**Searching crystals of two elements for a target mean nearest-neighbour distance**

The aim is to find, among 14 crystals of two elements, one with a mean nearest-neighbour distance of 2.387 Å, to within 0.020 Å. Candidates are calculated one after another with r2SCAN, using GPAW 26.7.0. Below, the candidates are listed with their known mean atomic masses.

```
candidate    structure  mean atomic mass (u)
CrTe         NiAs type                    90
AlAs              Pa-3                    51
Si3Sn5            P3m1                    85
ZnO          CsCl type                    41
GeO2          fluorite                    35
CaBr2           rutile                    67
GaFe         CsCl type                    63
ScCu2           I4/mmm                    57
GePb          wurtzite                   140
ScNi         CsCl type                    52
AlAg            P4/mmm                    67
Ti5Se4            I4/m                    62
Al2Ni             Immm                    38
SrPt2      cubic Laves                   159
```

For crystals of two elements, earlier results suggest that mean atomic mass and mean nearest-neighbour distance rise together: a higher mean atomic mass usually means a larger mean nearest-neighbour distance. This is how the candidates are chosen.

The first candidate is GeO2, with a mean nearest-neighbour distance of 2.055 Å.

The value falls short, so the next choice is CrTe, with a higher mean atomic mass of 90 u. It comes out at 2.874 Å.

A straight line through the last two results puts the target at a mean atomic mass of about 57 u. Of the crystals left, ScCu2 comes nearest, at 57 u, and gives 2.664 Å.

That is above the target, so the next candidate has a lower mean atomic mass: Al2Ni, at 38 u. It gives 2.535 Å.

No crystal was found. Over four runs, the results narrowed the expected mean atomic mass to the range from 35 u to 38 u, and the rule used for the search points to the same range. None of the remaining candidates has a mean atomic mass there. Al2Ni came closest, with 2.535 Å.